Which pressure gives LiCdH2 (P4/mmm) a Fermi velocity of 9.881 ×10⁵ m/s within 0.050 ×10⁵ m/s? Calculations with PBEsol in FLEUR answer this. Structure relaxation had been done beforehand with r2SCAN. No settings other than 0, 2.5, 5 and 10 GPa can be run.

A first calculation at 0 GPa returns 8.796 ×10⁵ m/s. At the end of the range, the first run fell short of the target. That leaves the settings on one side only. With 5 GPa, the result is 9.421 ×10⁵ m/s. A straight line through the last two runs reaches the target at about 8.7 GPa. The nearest available setting is 10 GPa, which gives 9.885 ×10⁵ m/s. This meets the target within the tolerance, which ends the search.